# Finding the strain along [0001] under uniaxial stress that gives Ti2InN (P6_3/mmc) the wanted mean nearest-neighbour distance

For Ti2InN (P6_3/mmc), the mean nearest-neighbour distance should come to 2.317 Å, within 0.001 Å, and the task is to find the strain along [0001] under uniaxial stress that does this. Calculations are made with r2SCAN in the unnamed code. Runs are possible only at the following settings: -1.5, 0, +1.5 and +3 %.

The run at 0 % comes out at 2.315 Å.

The value so far is too low. Since stretching a crystal usually moves its atoms apart, the next run moves to +3 %, which gives 2.331 Å.

Between 0 % and +3 % the value passes the target, so +1.5 % is next. It gives 2.322 Å.

The target of 2.317 Å sits between the results for 0 % and +1.5 %, two neighbouring settings, and neither result is close enough. So the search stops here without a match. The closest run is 0 %, which gives 2.315 Å. A straight line between the two results would cross the target at about +0.4 %.